The task is to find, among 11 films with (11-20) faces, a crystal whose electron affinity is 3.193 eV within 0.070 eV. Each candidate is calculated in turn with PBEsol, using VASP. It should be borne in mind that the atomic positions and cell shapes come from a prior relaxation with PBE.

The following table lists the band gap of the candidates, as found in earlier calculations.

```
candidate           crystal structure                    film  band gap (eV)
Li2Ga2TeSe3(11-20)                  –  8 Å, Te at the surface           1.19
Al2SbAs(11-20)                    R3m                  10.6 Å           0.50
Al2AsP(11-20)                    P3m1                  11.9 Å           1.55
YAlN2(11-20)                      R3m                   5.1 Å           0.96
Si6SnC(11-20)                     R3m                   3.8 Å           0.18
SiGe(11-20)                  wurtzite         7.9 Å, H-capped           1.62
LiGaSe2(11-20)                    R3m                  16.2 Å           0.62
ZnCd2SeS2(11-20)                 P3m1                   8.3 Å           1.61
KScTeS(11-20)                     R3m                   6.1 Å           1.09
Cd2TeSe(11-20)                   P3m1                   9.1 Å           1.44
ScAlO3(11-20)                     R3c                  10.2 Å           3.86
```

Among films with (11-20) faces, a larger band gap has mostly gone with a smaller electron affinity in earlier results, and this guides which candidate to try. The first candidate is ScAlO3(11-20), whose electron affinity comes out at 2.884 eV. The target has not been reached, and so the next choice is SiGe(11-20), with a smaller band gap (1.62 eV). This gives 3.146 eV. That matches the target of 3.193 eV, so this crystal is the one sought.